Here the biaxial strain in the (100) plane serves as the setting to be tuned. The goal is a strain normal to the plane of -0.402 % for K4AgAuBi2 (C2/m), within 0.080 %, as calculated with PBE in GPAW 26.7.0. The search is restricted to -1, -0.5, +0.5 and +1 %, since runs are possible at these settings alone.

The first run, at -0.5 %, gives 0.404 %. The value obtained so far was too high. It is known that a crystal that is stretched in a plane usually gets thinner across it. The next run therefore used +1 %, on the side this points to. It gave -0.796 %. Following a straight line through the two latest results, the target should lie near +0.51 %. The run is made at +0.5 % and yields -0.396 %. This result lies within the tolerance, so the search ends here.